For Mn2Fe3 (Fmmm), the aim is a mean nearest-neighbour distance of 2.4067 Å, within 0.0040 Å, by adjusting the biaxial strain in the (001) plane. Each run is calculated with MACE-MPA-0 in MACE. Calculations are available only at -3.6, -2.4, -1.2 and 0 %.

The initial run at 0 % yields 2.4297 Å.
It is known that stretching a crystal usually moves its atoms apart. As the current value is too high, the next run uses -1.2 % and gives 2.4089 Å.
This lies within the tolerance, and the search ends after two runs.